**PtRu (P4/mmm): adjusting the shear strain between [001] and [100] to reach a given minimum optical phonon frequency**

The task is to find the shear strain between [001] and [100] at which PtRu (P4/mmm) has a minimum optical phonon frequency of 162.12 cm⁻¹, to within 0.50 cm⁻¹, using calculations with PET-OMAD-S in UPET. Keep in mind that runs are available only at 0, +1.12, +2.25 and +3.38 %, so the answer has to be one of these values.

As a starting point we take +3.38 %, and the result is 152.46 cm⁻¹. Run one took an extreme setting and fell short. Settings on one side are all that is left. Trying +2.25 % gives 157.81 cm⁻¹. A linear estimate from the last two runs puts the target at roughly +1.3 %. The nearest setting available is +1.12 %, which gives 161.82 cm⁻¹. That is close enough to the target of 162.12 cm⁻¹, and the search stops after three runs.

The following table gathers the runs just described, keeping the order in which they were done.

| strain (%) | min. optical phonon at Γ (cm⁻¹) |
|---|---|
| 3.38 | 152.46 |
| 2.25 | 157.81 |
| 1.12 | 161.82 |